On the share of Ge replaced by Sn required for a given volume per atom of GeSb (NiAs type)

To find the share of Ge replaced by Sn at which GeSb (NiAs type) has a volume per atom of 28.80 Å³ (within 0.30 Å³), I ran a series of PBE calculations in VASP. No settings other than 0, 25, 50, 75 and 100 % can be used for the runs.

At 100 %, the calculation gives 29.99 Å³. An extreme setting was used first, and the value it produced is too high. The remaining options are all on one side, so the next run is at 75 %, with the result 28.70 Å³. This agrees with 28.80 Å³ within the tolerance, so no further runs are needed.